**Finding a crystal with a given density of states near the Fermi level among films with (001) faces**

Among 9 films with (001) faces, we look for one with a density of states near the Fermi level of 0.51 states/eV per atom, within 0.01 states/eV per atom. The density of states near the Fermi level is calculated for one candidate at a time with optB86b-vdW in VASP 6.6.1.

Earlier calculations already provide the mean nearest-neighbour distance of each candidate, as listed below.

```
candidate     crystal structure                     film  mean nearest-neighbour distance (Å)
NbCr2B3(001)                  –   9 Å, Nb at the surface                               1.9569
Cr2WB3(001)                   –    9 Å, W at the surface                               1.9691
Zn2Cd3(001)                   –  11 Å, Zn at the surface                               2.9473
CrB(001)                      –   9 Å, Cr at the surface                               1.9443
Cr2MoB3(001)                  –   9 Å, Mo at the surface                               1.9651
Cd(001)                       –  11 Å, Cd at the surface                               3.1350
Mn2Cd3(001)                   –  11 Å, Mn at the surface                               2.8634
Cd3Ag2(001)                   –  11 Å, Ag at the surface                               2.9107
WSi2(001)                I4/mmm                   11.7 Å                               2.5737
```

In earlier results for films with (001) faces, the mean nearest-neighbour distance and the density of states near the Fermi level have mostly moved in opposite directions, so that a larger mean nearest-neighbour distance meant a lower density of states near the Fermi level. The search follows this trend.

First in line is Cr2MoB3(001), with a result of 0.77 states/eV per atom. This is too high, so the next candidate should have a larger mean nearest-neighbour distance: WSi2(001), with 2.5737 Å. It gives 0.51 states/eV per atom. That result lies within the tolerance, which makes this crystal the one being sought. The search ends after two runs.